The task in this entry is to find the biaxial strain in the (001) plane at which the density of In5Sb3N2 (I-4m2) comes to 5.936 g/cm³, with a tolerance of 0.005 g/cm³. I use PET-OMat-S in UPET 0.3.1. For this question I am restricted to runs at -0.8, 0, +0.8 and +1.6 %.

A first calculation at +1.6 % yields 5.906 g/cm³. With the value too low at this point, I use the fact that stretching a crystal usually lowers its density. Accordingly I run +0.8 % next, which gives 5.938 g/cm³. This is within the tolerance, so I stop here. The runs, interpolated, place the exact value 5.936 g/cm³ near +0.850 %.